We search 11 crystals of three elements for a lattice thermal conductivity at 300 K of 7.8 W/(m K) within 1.0 W/(m K), running PET-MAD-S 1.6 in UPET on one candidate after another. Earlier calculations supply the Debye temperature for every candidate. The table collects these values.

| candidate | structure | elastic Debye temperature (K) |
|---|---|---|
| Mg2AsN3 | Cmc2_1 | 650.8 |
| Cu2GeTe3 | Imm2 | 215.7 |
| MgZn4O5 | I-4m2 | 419.0 |
| BaCd2As2 | P-3m1 | 231.5 |
| MgHgSe2 | P-4m2 | 182.5 |
| PtSnSe4 | Imma | 208.7 |
| Ge3Sn3N8 | R-3m | 601.6 |
| Sr3SeS2 | P-3m1 | 311.4 |
| In5Sb3P2 | R3m | 215.8 |
| Sc2AlN3 | P-3m1 | 934.8 |
| Ga2In3P5 | Imm2 | 333.7 |

Earlier results show a trend within crystals of three elements. A higher Debye temperature mostly comes with a higher lattice thermal conductivity at 300 K, which points to the next candidate. Starting with MgHgSe2, we obtain 1.6 W/(m K). The value undershoots, so we select Ga2In3P5, whose Debye temperature of 333.7 K is higher. This gives 35.3 W/(m K). A straight line through the last two results puts the target at a Debye temperature of about 210.3 K. The closest remaining candidate is PtSnSe4, at 208.7 K, and it gives 7.2 W/(m K). That result matches the target within the tolerance, and this crystal is the one the search looks for.